Among 10 films that contain titanium, the search looks for a surface energy of 1.91 J/m², within 0.06 J/m². Each candidate is calculated in turn with MACE-MPA-0 in MACE 0.3.16. Earlier calculations give the following mean nearest-neighbour distance for the candidates.

| candidate | crystal structure | film | mean nearest-neighbour distance (Å) |
|---|---|---|---|
| TiMoN2(11-20) | P-6m2 | 7.0 Å | 2.00 |
| TiCo(110) | CsCl type | 12.5 Å | 2.50 |
| TiNbN2(001) | I4_1/amd | 4.3 Å | 2.18 |
| ZrTiCrN3(010) | Imm2 | 4.4 Å | 2.08 |
| SrCaTi2O6(100) | I-42m | 10.8 Å | 1.99 |
| TiNi3(111) | Cu3Au type | 6.2 Å | 2.55 |
| TiVCN(11-20) | R3m | 8.8 Å | 2.00 |
| TiCu(001) | P4/nmm | 5.8 Å | 2.60 |
| TiW(100) | Cmmm | 4.7 Å | 2.69 |
| TiCoSi(001) | Pnma | 6.9 Å | 2.36 |

Earlier results show a pattern for films that contain titanium. Those with a larger mean nearest-neighbour distance mostly also have a higher surface energy, which guides the next pick.

1. The search starts with SrCaTi2O6(100), which gives 0.84 J/m².
2. Too low. Next comes TiCo(110), with a larger mean nearest-neighbour distance of 2.50 Å, giving 1.82 J/m².
3. On a straight line through the last two points, the target lies near a mean nearest-neighbour distance of 2.55 Å. TiNi3(111) (2.55 Å) is nearest and yields 1.91 J/m².

This is the crystal that was sought, and the search ends.